### Screening crystals of space group R3m for one particular transverse speed of sound

The task is to find, among 8 crystals of space group R3m, one with a transverse speed of sound of 2.53 km/s, give or take 0.10 km/s. Each candidate is calculated in turn with vdW-DF-C09 in SIESTA 5.4.2. The mean nearest-neighbour distance of every candidate is known from previous calculations. Here they are.

```
candidate  mean nearest-neighbour distance (Å)
Al2PN                                     2.04
GaAlSb2                                   2.67
InBSbP                                    2.21
GaBP2                                     2.09
Zn2AsI                                    2.47
BiSb                                      3.03
GaAlAs2                                   2.47
CdPbSeS                                   2.83
```

Past calculations on crystals of space group R3m point to a trend. A larger mean nearest-neighbour distance mostly comes with a lower transverse speed of sound. This guides the choice of candidates.

Starting with BiSb, we get 1.55 km/s. The result falls short. We turn to a crystal with a smaller mean nearest-neighbour distance: GaAlSb2, at 2.67 Å. Its result is 2.47 km/s. This crystal matches 2.53 km/s closely enough. The search is over.